**Searching crystals of space group Cm for a given volume per atom**

Which of 12 crystals of space group Cm has a volume per atom of 22.126 Å³, within 0.800 Å³? The volume per atom was calculated for one candidate at a time with PBE+D3(BJ) in CP2K. The table below lists the mean atomic mass of each candidate, which is already known.

\begin{tabular}{lr}
\hline
candidate & mean atomic mass (u) \\
\hline
As2P5Br3 & 54.44 \\
Zn2TeSe & 84.33 \\
Al4B4P7N & 23.87 \\
Ga2SiGeO7 & 32.01 \\
AlGa3O6 & 33.21 \\
AlGaInAs3 & 72.72 \\
Al3In2As4P & 64.12 \\
GaIn4Sb3As2 & 104.41 \\
BiSb3Te4Se2 & 124.26 \\
Ga3In2As3P2 & 72.55 \\
Al2Ga3InN6 & 38.50 \\
Ge2Sn & 87.99 \\
\hline
\end{tabular}

Earlier results for crystals of space group Cm show that those with a higher mean atomic mass mostly have a larger volume per atom. This tendency guides the choice of the next candidate.

A first calculation on Ge2Sn yields 27.213 Å³.

The next candidate is Ga3In2As3P2, selected for its lower mean atomic mass of 72.55 u, since the previous value was too high. Its result is 24.061 Å³.

Linear estimate from the last two results: a mean atomic mass of about 63.07 u. The closest remaining candidate is Al3In2As4P, at 64.12 u. It gives 24.434 Å³.

With Al3In2As4P, the result departed from the target despite the rule of thumb. Other factors besides the mean atomic mass evidently play a part, and the search goes on. As the result exceeds the target, the search moves to a lower mean atomic mass. The next candidate, As2P5Br3 (54.44 u), yields 22.317 Å³.

Since the value is within the tolerance, this crystal is identified as the one sought, and no further candidates need to be examined.